The aim is to find, among 10 crystals of space group R-3m, one with a static permittivity of 8.53 within 0.60. Candidates are calculated one by one using PBEsol in VASP. Each candidate's band gap has already been calculated. The values are summarised in the table below.

```
candidate  band gap (eV)
B6Sb                2.00
KLuTe2              1.14
Ca2AsBr             1.30
NaTaN2              1.23
Al3GaH12            1.89
SrCdF4              4.06
Sr2BIN2             2.44
YTlSe2              0.94
NaYSe2              1.71
LiYTe2              0.73
```

In earlier results for crystals of space group R-3m, crystals whose band gap is larger mostly have a static permittivity that is lower. This trend steers the search.

For the first candidate, NaYSe2, the result is 14.07. The result lies above the target. We therefore move to a larger band gap and try Al3GaH12 (1.89 eV), which gives 9.84. Too high. The next choice is B6Sb, whose band gap of 2.00 eV is larger, and it yields 9.42. As the value exceeds the target, a crystal with a larger band gap is chosen next. This is Sr2BIN2, at 2.44 eV, and the result is 8.04. This is the crystal the search was looking for, so it ends here.